Which of the 14 crystals that contain silicon reaches a minimum direct gap of 1.797 eV, within 0.200 eV? The candidates are calculated in turn with PW91, using VASP 6.6.1. The geometries entering these calculations come from an earlier relaxation with PBEsol.

For all candidates, the mean atomic mass is known in advance:

<table>
<tr><th>candidate</th><th>structure</th><th>mean atomic mass (u)</th></tr>
<tr><td>Si3Ge</td><td>R3m</td><td>39.2</td></tr>
<tr><td>HfSiO4</td><td>Cmmm</td><td>45.1</td></tr>
<tr><td>Cd4SiS6</td><td>Cc</td><td>60.9</td></tr>
<tr><td>HfSiO4</td><td>P2</td><td>45.1</td></tr>
<tr><td>ZrSi2O6</td><td>C222</td><td>27.0</td></tr>
<tr><td>NaZnSiHO4</td><td>P2_12_12_1</td><td>22.7</td></tr>
<tr><td>SiGe</td><td>zinc blende</td><td>50.4</td></tr>
<tr><td>SnSiO4</td><td>P-42_1m</td><td>35.1</td></tr>
<tr><td>SnSiO4</td><td>P2</td><td>35.1</td></tr>
<tr><td>OsSi</td><td>P2_13</td><td>109.2</td></tr>
<tr><td>HfSiO4</td><td>I4_1/amd</td><td>45.1</td></tr>
<tr><td>MgZnSi2O6</td><td>R3</td><td>24.2</td></tr>
<tr><td>SiO2</td><td>P3_221</td><td>20.0</td></tr>
<tr><td>Y2HfSiO7</td><td>Cm</td><td>45.1</td></tr>
</table>

Earlier results for crystals that contain silicon show that those with a higher mean atomic mass mostly have a smaller minimum direct gap. This guides the choice of the next candidate. The first candidate is NaZnSiHO4, and its minimum direct gap comes out as 3.600 eV. Since the value lies above the target, HfSiO4 (Cmmm) follows, with its higher mean atomic mass of 45.1 u. It yields 1.841 eV. Since this is within the tolerance, this crystal is the one that was looked for.